The aim is to find the pressure at which SiO2 (P6_322) has a mean nearest-neighbour distance of 1.6084 Å within 0.0007 Å, using MACE-MPA-0 calculations in MACE. Runs are available only at 0, 2, 4, 6 and 8 GPa.

A first calculation at 8 GPa yields 1.6051 Å.

The last result is too low. Given that pressure usually brings the atoms closer together, the search continues with 4 GPa. The result there is 1.6124 Å.

From the last two runs, a straight line places the target at roughly 6.2 GPa, so the nearest available setting, 6 GPa, is run next and gives 1.6087 Å.

This meets the target of 1.6084 Å within the allowed deviation. No further runs are needed.